## How the biaxial strain in the (001) plane controls the volume per atom of Nb2W2Mo (Cm)

The target is a volume per atom of 16.10 Å³ for Nb2W2Mo (Cm), with a tolerance of 0.04 Å³. The setting to be varied is the biaxial strain in the (001) plane. All runs use PBEsol in GPAW 26.7.0. Runs are possible at -3, -1.5, 0, +1.5 and +3 %, and at no other setting.

A first calculation at -1.5 % yields 15.99 Å³. So far the result is too low. It is known that stretching a crystal usually gives it more volume. The search therefore moves to 0 %. The value there is 16.19 Å³. The target of 16.10 Å³ falls between the results of -1.5 % and 0 %, which are adjacent settings. Both miss the tolerance. We therefore report 0 % as the closest, with 16.19 Å³. A linear estimate gives about -0.7 % for the target.